Among 9 bismuth-doped crystals, we look for one with a change in volume per atom of 1.30 % ± 0.10 %. Candidates are calculated one by one with r2SCAN in VASP 6.6.1.

From earlier calculations, the candidates have the following distances to the site's neighbours:

```
candidate    crystal structure                      defect  mean distance to neighbours (Å)
BeS                zinc blende  Bi-doped, cell of 54 atoms                            2.391
TiSnPb2O6                  R3m  Bi-doped, cell of 30 atoms                            2.212
BaAg2SnS4                 I222  Bi-doped, cell of 32 atoms                            2.665
MgSnAsP             I2_12_12_1  Bi-doped, cell of 32 atoms                            2.745
TaW2MoN4                 P-3m1  Bi-doped, cell of 32 atoms                            2.501
Hf4CoIr3Sb4              P-43m  Bi-doped, cell of 24 atoms                            2.981
GeSn3O8                   Pmmm  Bi-doped, cell of 24 atoms                            2.163
AlAs               zinc blende  Bi-doped, cell of 54 atoms                            2.638
SrO                  rock salt  Bi-doped, cell of 32 atoms                            2.486
```

Earlier calculations on bismuth-doped crystals show distances to the site's neighbours and changes in volume per atom mostly moving in opposite directions: a larger distance to the site's neighbours tends to come with a smaller change in volume per atom. The search relies on this.

Bi-doped GeSn3O8 is calculated first and gives 3.51 %.

Since the value exceeds the target, we pick Bi-doped TaW2MoN4, with a larger distance to the site's neighbours of 2.501 Å. Its result is 3.53 %.

Bi-doped TaW2MoN4 goes against the rule of thumb, since its result lies further from the target. The distance to the site's neighbours alone does not decide the outcome. To bring the value down, the next choice has a larger distance to the site's neighbours: Bi-doped Hf4CoIr3Sb4, with 2.981 Å, giving 0.71 %.

The last result is below the target, so Bi-doped MgSnAsP follows, whose distance to the site's neighbours of 2.745 Å is smaller. It yields 1.24 %.

That matches the target of 1.30 %, and the search among the crystals stops here.